The question is at which strain along [111] under uniaxial stress the uniaxial stress of Ba2ZrPbO6 (Fm-3m) comes to 1.9 GPa, within 0.2 GPa. It is settled by PET-MAD-S 1.6 calculations run in UPET. Calculations are available at -1, -0.5, +0.5 and +1 % and at no other settings.

A first calculation at −1 % yields −2.0 GPa. More stretching needs more tensile stress. With the current value too low, that points to −0.5 %, which gives −1.0 GPa. Drawing a straight line through the last two results puts the target near +0.95 %. Next run at +1 %, the nearest available, gives 1.9 GPa. The search ends with this run, as the result lies within the tolerance.